### Search among crystals that contain cadmium for a target elastic constant C33

This section records a search among 12 crystals that contain cadmium for one with an elastic constant C33 of 102.96 GPa, within 3.00 GPa. Each candidate was calculated in turn with PET-OMat-S+D3(BJ) in UPET. I start from the mean nearest-neighbour distances obtained in earlier calculations, which the table below gives for each candidate.

| candidate | structure | mean nearest-neighbour distance (Å) |
|---|---|---|
| CdZnS2 | P3m1 | 2.38 |
| MgZnCd3Te5 | R3m | 2.75 |
| Cd2AsBr | R3m | 2.65 |
| ZnCd2Te3 | I-4m2 | 2.74 |
| Cd2SeS | P3m1 | 2.58 |
| Cd6TeS5 | P31m | 2.56 |
| ZnCdHgSe3 | P3m1 | 2.56 |
| Cd2PI | R3m | 2.61 |
| Cd5Te4Se | I-4 | 2.74 |
| ZnCdSe2 | P3m1 | 2.51 |
| CdTe | wurtzite | 2.82 |
| CdPbI4 | P3m1 | 3.12 |

For crystals that contain cadmium, earlier results indicate that a larger mean nearest-neighbour distance mostly goes with a smaller value of elastic constant C33, and I chose the candidates with this in mind. For the first candidate, CdZnS2, the elastic constant C33 is 122.61 GPa. The result lies above the target, so the next candidate was ZnCdSe2, with a larger mean nearest-neighbour distance of 2.51 Å. Its result is 101.17 GPa. I therefore take this crystal as the answer to the search, after two runs in total.